Using PBE in CP2K, I searched for the biaxial strain in the (0001) plane that gives Nb2C (CdI2 type) a density of 7.49 g/cm³, within 0.01 g/cm³. The available settings are 0, +0.8, +1.6 and +2.4 %, and I have no runs between them.

At 0 %, the first result is 7.65 g/cm³. So far the result is too high, and stretching a crystal usually lowers its density. I therefore tried +0.8 % next and got 7.57 g/cm³. From a straight line through the last two points, the target should lie at about +1.60 %. The closest setting I can use is +1.6 %, and it gives 7.49 g/cm³. It meets the target of 7.49 g/cm³ within the tolerance, so I made no further runs.

All runs mentioned so far are summarized below, in the order they were done.

```json
[
  {"strain (%)": 0, "density (g/cm³)": 7.65},
  {"strain (%)": 0.8, "density (g/cm³)": 7.57},
  {"strain (%)": 1.6, "density (g/cm³)": 7.49}
]
```